Our goal is a mean nearest-neighbour distance of 1.9710 Å, within 0.0300 Å, among 12 crystals that contain titanium. We compute the mean nearest-neighbour distance of one candidate after another with r2SCAN in VASP. We already know the mean atomic mass of every candidate, as the table shows.

```json
[
  {"candidate": "TiNbSiGe", "structure": "Cmm2", "mean atomic mass (u)": 60.37},
  {"candidate": "TiW2SnS8", "structure": "C2/m", "mean atomic mass (u)": 65.89},
  {"candidate": "Hf2TiO6", "structure": "P-3m1", "mean atomic mass (u)": 55.65},
  {"candidate": "BaLaTiFeO6", "structure": "F-43m", "mean atomic mass (u)": 47.59},
  {"candidate": "Ti3Hg", "structure": "Pm-3n", "mean atomic mass (u)": 86.05},
  {"candidate": "Ti3TaSi2Ge2", "structure": "Pmmm", "mean atomic mass (u)": 65.75},
  {"candidate": "Ti2Mo2Si5Ge3", "structure": "Amm2", "mean atomic mass (u)": 53.83},
  {"candidate": "TiWSiC3", "structure": "P3m1", "mean atomic mass (u)": 49.30},
  {"candidate": "TiB", "structure": "Pnma", "mean atomic mass (u)": 29.34},
  {"candidate": "NaTiO3", "structure": "P4mm", "mean atomic mass (u)": 23.77},
  {"candidate": "Zr2TiGe", "structure": "Heusler", "mean atomic mass (u)": 75.74},
  {"candidate": "TiMo2", "structure": "I4/mmm", "mean atomic mass (u)": 79.92}
]
```

Among crystals that contain titanium, a higher mean atomic mass mostly goes with a larger mean nearest-neighbour distance, according to earlier results. This guides our next pick.

1. We begin the search with TiMo2 and obtain 2.6980 Å.
2. The value is too high. Next comes BaLaTiFeO6, whose mean atomic mass of 47.59 u is lower, and it gives 2.1303 Å.
3. That is too high, so we turn to a crystal with a lower mean atomic mass: TiB, with 29.34 u. It gives 2.0813 Å.
4. We need a lower value, so we choose NaTiO3, with a lower mean atomic mass of 23.77 u. Its result is 1.9598 Å.

So this is the crystal we want. The search takes four runs in total.